**Search among crystals that contain potassium for a given band gap**

Using PBEsol in GPAW 26.7.0, candidates from 12 crystals that contain potassium are calculated one after another to find a band gap of 3.436 eV, within 0.200 eV. All calculations start from structures previously relaxed with PBE.

Already known for all candidates, the mean atomic mass is listed below.

```
candidate                 mean atomic mass (u)
KNaP2O6 (R3)                              22.0
KBiO3 (cubic perovskite)                  59.2
KTi2BiO6 (P4/mmm)                         44.0
CsKNaScF6 (Pmmm)                          35.4
K2TaNbS6 (Pmm2)                           54.4
KHf2BiO6 (Pmm2)                           70.1
KLiZrS3 (Cmcm)                            38.9
KVCu2Se4 (Ama2)                           66.6
KNaPb7 (P3m1)                            168.1
KScZr2O6 (Amm2)                           36.2
KNaPbN2 (P-4m2)                           59.5
K5LiF6 (P-3m1)                            26.4
```

In earlier results for crystals that contain potassium, the band gap is mostly smaller where the mean atomic mass is higher. This is used to choose the next candidate.

Starting with KBiO3, the calculation gives 0.000 eV.

This is too low, so a crystal with a lower mean atomic mass is next: K5LiF6, with 26.4 u. It gives 5.812 eV.

From a linear estimate through the last two results, the target lies near a mean atomic mass of 39.8 u. The closest remaining candidate is KLiZrS3, at 38.9 u, which gives 1.268 eV.

Linear estimation from the last two results suggests a mean atomic mass of about 32.9 u. With 35.4 u, CsKNaScF6 is the nearest candidate left. It yields 4.829 eV.

This is too high, so a crystal with a higher mean atomic mass is next: KScZr2O6, with 36.2 u. It gives 3.359 eV.

Its value matches the target of 3.436 eV within the tolerance, so the search ends here.